# Effective hole mass of V2O5 (Pmmn) as a function of biaxial strain in the (100) plane

The biaxial strain in the (100) plane is varied until the calculated effective hole mass of V2O5 (Pmmn) comes within 0.020 mₑ of 2.936 mₑ. All runs use PBEsol in Quantum ESPRESSO 7.5. No settings other than -0.5, 0, +0.5 and +1 % are accessible to calculation.

Starting at +1 %, the calculation gives 3.216 mₑ.

At the limit of the range the value obtained was higher than required. The search therefore moves inward to +0.5 %, for which the calculation gives 3.066 mₑ.

The straight line through the two most recent points crosses the target at about +0.07 %. A run at 0 %, the nearest available setting, gives 2.931 mₑ.

This satisfies the tolerance. In total the search comprised three runs.